Biaxial strain in the (0001) plane required for a given strain normal to the plane of TaW2MoS8 (P-6m2)

At which biaxial strain in the (0001) plane does the strain normal to the plane of TaW2MoS8 (P-6m2) equal 0.32 %, within 0.03 %? PBE+D3(BJ) calculations in GPAW are used to answer this. Runs are available at -1, -0.5, +0.5 and +1 % and at no intermediate or further settings.

The run at +0.5 % is the first and gives -0.14 %.

The result so far is too low. Since a crystal that is stretched in a plane usually gets thinner across it, the next run used -0.5 %, which gave 0.14 %.

From the last two runs, a linear estimate gives roughly -1.14 %. The next run is therefore at -1 %, the nearest possible setting, and gives 0.30 %.

This is within the tolerance, so the search ends after three runs.

The table below lists all runs described above in the order in which they were carried out.

| strain (%) | normal strain (%) |
|---|---|
| 0.5 | -0.14 |
| -0.5 | 0.14 |
| -1 | 0.30 |